Tuning the band gap of LiSiNO (Pca2_1) through the thickness of a film with (100) faces

The aim of this part of the work was to locate the thickness of a film with (100) faces for which the band gap of LiSiNO (Pca2_1) equals 3.583 eV within a tolerance of 0.007 eV. The calculations were carried out with PBE in the unnamed plane-wave code. Since runs are possible only at 5.2, 7.9, 10.5 and 13.1 Å, the answer is restricted to these values.

At 10.5 Å, the initial run gives 3.551 eV.

This value is too low, and since a single run does not show in which direction to proceed, a second calculation was performed at 13.1 Å, giving 3.587 eV.

The result is thus within the tolerance, and the search concluded after two runs in total.